**Selecting one of the crystals that contain arsenic by its Young's modulus**

Which of 8 crystals that contain arsenic has a Young's modulus of 63.8 GPa, within 1.0 GPa? The Young's modulus is calculated for one candidate at a time with GFN1-xTB in tblite. Earlier calculations give the volume per atom of each candidate:

| candidate | structure | volume per atom (Å³) |
|---|---|---|
| In2AsP | Ama2 | 27.2 |
| Al4As3P | Pc | 21.5 |
| Al4SbAs2P | P-42m | 22.4 |
| GaAl3As4 | P-43m | 22.2 |
| Al2Ga3InAs5P | Cm | 23.2 |
| Al3Ga3AsP5 | P1 | 22.0 |
| Al4As3P | I-42m | 21.5 |
| In3AsP2 | Pm | 27.0 |

Earlier results for crystals that contain arsenic show that those with a larger volume per atom mostly have a lower Young's modulus. This guides the choice.

For In2AsP, the first candidate, the calculated Young's modulus is 51.8 GPa. To raise the value, the next choice has a smaller volume per atom: Al2Ga3InAs5P, with 23.2 Å³, giving 68.6 GPa. The result lies above the target. A crystal with a larger volume per atom comes next, In3AsP2 (27.0 Å³), and gives 55.2 GPa. No untried candidate has a volume per atom between 23.2 Å³ and 27.0 Å³, which is where the results and the search rule place the wanted crystal. The search therefore stops here. Of all results, the one for Al2Ga3InAs5P came closest, with 68.6 GPa.